Finding the pressure that gives Re (hcp) a chosen mean nearest-neighbour distance

At which pressure does the mean nearest-neighbour distance of Re (hcp) come to 2.7379 Å? The tolerance is 0.0020 Å. To answer this, I ran PBE calculations in SIESTA. The calculations can only be done at 0, 5, 10 and 15 GPa.

The first calculation is at 0 GPa. The result is 2.7599 Å. So far the result is too high. Since pressure usually brings the atoms closer together, the next setting should be 5 GPa. The run with 5 GPa gives 2.7486 Å.

The last two runs define a straight line. This line reaches the target at roughly 9.7 GPa. The run at the nearest setting, 10 GPa, gives 2.7378 Å. This value is close enough to 2.7379 Å. No further runs are needed.

Here are all the runs in the order they were carried out.

| pressure (GPa) | mean nearest-neighbour distance (Å) |
|---|---|
| 0 | 2.7599 |
| 5 | 2.7486 |
| 10 | 2.7378 |